# Tuning the band gap of AlGa3O6 (Cm) by means of the biaxial strain in the (010) plane

At what biaxial strain in the (010) plane does the band gap of AlGa3O6 (Cm) reach 2.662 eV, to within 0.010 eV? This is answered with a series of PBEsol calculations in ABINIT. Only the settings -1.5, -1, -0.5 and 0 % are available for runs in this workflow.

The first run, at 0 %, gives 2.623 eV.
With the first run at the limit of the range giving too low a value, the remaining settings all lie on one side of it. Of these, -0.5 % is taken next. The result is 2.683 eV.
The workflow reports no suitable setting. The target, 2.662 eV, falls between the results of the adjacent settings -0.5 % and 0 %, and neither is within the tolerance. -0.5 % is the closer, giving 2.683 eV. A linear estimate puts the crossing at about -0.32 %.